### Tuning the density of TiN (rock salt) by biaxial strain in the (001) plane

Here the biaxial strain in the (001) plane is varied until the calculated density of TiN (rock salt) lies within 0.02 g/cm³ of 5.45 g/cm³. All runs use PBE in Quantum ESPRESSO. Runs are possible only at the following settings: -2, -1, 0, +1 and +2 %.

The search begins at 0 %, where the calculation gives 5.36 g/cm³. The value obtained so far is too low. Because stretching a crystal usually lowers its density, the search moves to -2 %, which gives 5.54 g/cm³. Drawing a straight line through the two most recent results puts the target near -1.0 %, so the next run uses the closest available setting, -1 %, and obtains 5.45 g/cm³. The result is within the tolerance, so the workflow accepts it and stops the search.